Using VASP with LDA, the longitudinal speed of sound is calculated for one candidate at a time, to find which of 11 crystals of the CsCl type has a value of 3.79 km/s, within 0.20 km/s.

The table below lists the mean nearest-neighbour distance of each candidate, taken from earlier calculations.

| candidate | mean nearest-neighbour distance (Å) |
|---|---|
| LiMg | 2.909 |
| SrHg | 3.343 |
| MnMo | 2.542 |
| TiRu | 2.619 |
| RuSi | 2.511 |
| AlCo | 2.424 |
| VFe | 2.433 |
| AlPd | 2.617 |
| YAg | 3.068 |
| BePd | 2.405 |
| VMn | 2.435 |

Among crystals of the CsCl type, the longitudinal speed of sound has mostly been found to decrease as the mean nearest-neighbour distance becomes larger in earlier results, so this helped decide which candidate to try next. The search starts with VMn, which gives 7.60 km/s. The result lies above the target, so SrHg is tried next, as its mean nearest-neighbour distance is larger (3.343 Å). It gives 2.79 km/s. A linear estimate points to a mean nearest-neighbour distance of about 3.154 Å. Among the remaining crystals, YAg is closest (3.068 Å). For it, 4.15 km/s is found. At this point the search has to end. The results so far, read together with the rule we followed, point to a mean nearest-neighbour distance somewhere between 3.068 Å and 3.343 Å, but there is no candidate left to try in that interval. Of the three runs, the one for YAg came nearest, giving 4.15 km/s.